The biaxial strain in the (001) plane at which AlGaCu2O4 (C2/m) reaches a target density

Calculations with PET-OMat-S in UPET locate the biaxial strain in the (001) plane at which the density of AlGaCu2O4 (C2/m) comes to 5.639 g/cm³, accepting a deviation of 0.005 g/cm³. We compute this quantity only at -1.5, -1, -0.5 and 0 %.

The first run, at 0 %, gives 5.530 g/cm³. So far the value is too low. The known trend that stretching a crystal usually lowers its density points toward -1 %, and the run there produces 5.604 g/cm³.

From a linear estimate, the target lies at about -1.47 %. The nearest setting we can use is -1.5 %, and it yields 5.638 g/cm³. With this value inside the tolerance around the target of 5.639 g/cm³, the search concludes.